Task: find the strain along [110] under uniaxial stress at which the density of SrC2 (I4/mmm) reaches 3.44 g/cm³, within 0.01 g/cm³. Calculations with PBEsol+D4 in the unnamed plane-wave code. Runs are available only at -3, -1.5, 0, +1.5 and +3 %.

At +3 %: 3.32 g/cm³. 0 % was chosen next because stretching a crystal usually lowers its density and the value so far is too low. It gives 3.40 g/cm³. From a linear fit to the last two runs, target near -1.5 %. Closest setting -1.5 % gives 3.44 g/cm³. This is within the tolerance around the target of 3.44 g/cm³, so the search ends here after three runs.